### Biaxial strain in the (001) plane required for a target density of states near the Fermi level in HgPd (P4/mmm)

For HgPd (P4/mmm), the biaxial strain in the (001) plane giving a density of states near the Fermi level of 0.415 states/eV per atom, within 0.006 states/eV per atom, is located through WC calculations in ABINIT. Only the following settings are available for runs: 0, +1.5, +3 and +4.5 %.

The first run, at 0 %, gives 0.272 states/eV per atom. The opening run at the end of the available range fell short of the target. With one side excluded, +3 % is tried next. It gives 0.403 states/eV per atom. Not far enough yet. A run further on, at +4.5 %, gives 0.418 states/eV per atom. The result lies within the tolerance, and no further runs are needed. By interpolation, the setting for exactly 0.415 states/eV per atom is about +4.20 %.